Using MS2 in VASP, the density of states near the Fermi level is calculated for candidates from 9 crystals that contain magnesium in turn until one lies within 0.080 states/eV per atom of 1.984 states/eV per atom. The candidates and their known mean atomic mass are as follows.

```
candidate,mean atomic mass (u)
Li2MgPb (Heusler),61.35
MgPd (CsCl type),65.36
RbNdMgHg (F-43m),113.65
KNdMgHg (F-43m),102.06
Mg3Sn (Cu3Au type),47.91
NaNdMgHg (F-43m),98.03
Mg3PtTe2Se2 (Pmmm),85.14
LiNdMgHg (F-43m),94.02
Mg3SnTe2Se2 (Pmmm),75.60
```

For crystals that contain magnesium, earlier results link a higher mean atomic mass with a higher density of states near the Fermi level in most cases. Candidates are picked on that basis.

Starting with MgPd, the result is 0.438 states/eV per atom.

Since the value is below the target, a crystal with a higher mean atomic mass is chosen next. This is KNdMgHg (102.06 u), which gives 2.156 states/eV per atom.

Fitting a straight line to the last two points gives a target mean atomic mass near 98.39 u. NaNdMgHg, with 98.03 u, is the nearest candidate left and gives 2.023 states/eV per atom.

This crystal meets the target, which ends the search.